My question here is simple: what pressure brings the band gap of BaCaW2O8 (I-4) to 4.112 eV, give or take 0.010 eV? To find out, I ran LDA calculations in SIESTA. All structures were first relaxed with r2SCAN, and the calculations start from those. The settings available to me were limited to 0, 5, 10 and 15 GPa.

At 0 GPa, the result is 4.159 eV. At the edge of the available range, the first setting gives a value above the target. The search is thus restricted to one side. Setting 5 GPa is tried next and yields 4.117 eV. Since this is within the tolerance, there was no need for another run.